A beginner's guide to choosing among crystals that contain nitrogen by elastic constant C44

The task is to pick, from 13 crystals that contain nitrogen, the one whose elastic constant C44 is 107.55 GPa within 5.00 GPa. We work through the candidates one by one, using SevenNet-l3i5 in SevenNet.

Before we start, it helps to look at the formation energy of each candidate, which is known from earlier calculations.

| candidate | structure | formation energy (eV/atom) |
|---|---|---|
| ZrTaNb2N4 | P3m1 | -1.252 |
| TiTaN2 | P3m1 | -1.144 |
| Ta5VN6 | P-62m | -1.185 |
| Hf2Cr3CN4 | R-3m | -0.814 |
| ScAl2Ga2N5 | R3m | -1.058 |
| Al2In4As3N3 | P3m1 | -0.019 |
| AlGa4As4N | I-4m2 | -0.237 |
| Ti4CrN5 | I4/m | -1.482 |
| B4P3N | P-43m | -0.299 |
| Zr5CN4 | I4/mmm | -1.568 |
| AlInSbN | R3m | 0.007 |
| Ga2InSbN4 | P-42m | 0.007 |
| YSc2Ga2N5 | I-4m2 | -1.095 |

A useful pattern from earlier results: among crystals that contain nitrogen, a higher formation energy mostly comes with a lower elastic constant C44. We will use this as a guide. We start with Ta5VN6. The calculation gives 153.49 GPa. To bring the value down toward the target, we try Hf2Cr3CN4, with a higher formation energy of -0.814 eV/atom. The result is 109.78 GPa. We are now close enough to the target of 107.55 GPa, and this crystal is the one we wanted.